**Target ionisation energy within a set of films with (010) faces**

Using PBE in CP2K, we calculate the ionisation energy of 12 films with (010) faces one by one until one reaches 4.398 eV within 0.090 eV. The structures used here had been relaxed with PBEsol.

The table lists the band gap of each candidate as obtained in earlier calculations.

\begin{tabular}{lrrr}
\hline
candidate & crystal structure & film & band gap (eV) \\
\hline
Y2Sc3N5(010) & Immm & 4.7 Å & 0.5 \\
SiGe3Sn2(010) & Cm & 6.3 Å, H-capped & 1.3 \\
CuAgS(010) & Cmcm & 13.5 Å & 0.3 \\
LiCo2AgO4(010) & C2/m & 5.7 Å & 0.2 \\
Al2GaAsP2(010) & Imm2 & 17.6 Å & 1.0 \\
Sc2TiSiO7(010) & Cm & 13.0 Å & 3.8 \\
GaIn3As2P2(010) & Cm & 4.2 Å & 1.7 \\
SrCaSi(010) & Pnma & 9.8 Å & 0.3 \\
Si2Ge2Br(010) & – & 13 Å, H-capped, Br at the surface & 0.3 \\
TiSiN2O(010) & Cc & 11.6 Å & 1.8 \\
Sc2Sb2Te5Se(010) & Cm & 4.0 Å & 0.9 \\
AlGa3As2P2(010) & Cm & 9.8 Å & 0.9 \\
\hline
\end{tabular}

For films with (010) faces, earlier results link a larger band gap mostly to a higher ionisation energy. The next candidate is chosen accordingly.

Run 1, Al2GaAsP2(010): 5.358 eV. The result is above the target, so the next candidate has a smaller band gap. LiCo2AgO4(010), at 0.2 eV, gives 4.422 eV. The target of 4.398 eV is met, and the search ends with this crystal.